### Finding the pressure at which GaP (zinc blende) has a given density

Find the pressure for which the density of GaP (zinc blende) equals 4.180 g/cm³, within 0.005 g/cm³. The calculations use PBEsol and run in Quantum ESPRESSO. A calculation is possible at 0, 0.5, 1 and 2 GPa, but at no other setting.

The first run is at 0 GPa. It gives 4.157 g/cm³. The value so far is too low. We know that pressure raises the density. So the next setting is 0.5 GPa, on the side this points to. It gives 4.180 g/cm³. This is within the tolerance, so the search ends.